For AlAgS2 (P3m1), the volume per atom should come to 18.579 Å³, within 0.010 Å³. Calculations with PBE in CP2K determine the strain along [0001] under uniaxial stress needed. Calculations are available only at the following settings: -0.75, 0, +0.75 and +1.5 %.

We start at 0 % and obtain 18.634 Å³. So far the result is too high. It is known that stretching a crystal usually gives it more volume. The search therefore continues with −0.75 % and obtains 18.573 Å³. That falls within the tolerance, which ends the search. It took two runs in total. Between the runs, an interpolation places 18.579 Å³ at about −0.676 %.